This page records a search among 9 films with (001) faces for an electron affinity of 3.803 eV (tolerance 0.100 eV). Each candidate was calculated individually with r2SCAN as implemented in GPAW. For each candidate, the band gap has already been calculated. These values are collected below.

```
candidate,crystal structure,film,band gap (eV)
GeSnO4(001),I4_1/a,8.0 Å,1.88
InAlN2(001),–,"8 Å, In at the surface",0.33
YNbO4(001),P2/c,10.5 Å,3.94
CaSO4(001),Cmcm,14.0 Å,6.38
Si(001),Ia-3,"10.0 Å, H-capped",0.64
NaCl(001),rock salt,11.2 Å,5.92
Pb3TeSe2(001),Immm,13.2 Å,1.18
NaF(001),rock salt,11.4 Å,6.62
BiPO4(001),Cmcm,3.6 Å,3.56
```

Within films with (001) faces, the band gap and the electron affinity have mostly moved in opposite directions in earlier results, those with a larger band gap having a smaller electron affinity. The next candidate is chosen accordingly.

The search begins with NaCl(001), which gives 1.115 eV. As the result falls short of the target, the search moves to a smaller band gap. The next candidate, GeSnO4(001) (1.88 eV), yields 6.320 eV. Linear estimate from the last two points: target at a band gap of about 3.83 eV. Closest remaining candidate: YNbO4(001), at 3.94 eV. Result: 3.551 eV. The last two results define a straight line. It reaches the target at a band gap of about 3.75 eV. Among those left, BiPO4(001) is closest, at 3.56 eV, and gives 3.816 eV. This crystal meets the target within the tolerance and is the one sought.